We search 10 crystals that contain vanadium for a maximum zone-centre phonon frequency without LO shift of 201.67 cm⁻¹, allowing a deviation of 10.00 cm⁻¹. The calculations, one candidate at a time, use MACE-MPA-0 in MACE 0.3.16. Earlier calculations already give the bulk modulus for each candidate, as listed in the following table.

```
candidate          bulk modulus (GPa)
ZrVSi2 (Pmc2_1)                   132
Nb2VCN2 (P-3m1)                   273
VFe3N (Pm-3m)                     202
V4MoN5 (R-3m)                     271
VPdPt2Si2Ge2 (Pm)                 150
TaNbVC3 (I4mm)                    317
VCrP2 (Imm2)                      164
TiVN (P4/nmm)                     212
VInSe4 (P2_1/c)                    59
NbV2Si6 (C222)                    206
```

Among crystals that contain vanadium, earlier results show that the maximum zone-centre phonon frequency without LO shift is mostly higher when the bulk modulus is higher, which gives us a sensible order in which to test the candidates. The first candidate is VCrP2, and the calculation gives 352.14 cm⁻¹. Too high. A crystal with a lower bulk modulus should bring us closer, so we try ZrVSi2 with 132 GPa, which gives 434.04 cm⁻¹. The result for ZrVSi2 moved away from the target, against the rule of thumb, so the bulk modulus is not all that counts. We continue the search. Because the value is above the target, we look for a lower bulk modulus and take VInSe4 (59 GPa). Its result is 198.66 cm⁻¹. The search among the crystals is complete, since this one meets the target of 201.67 cm⁻¹.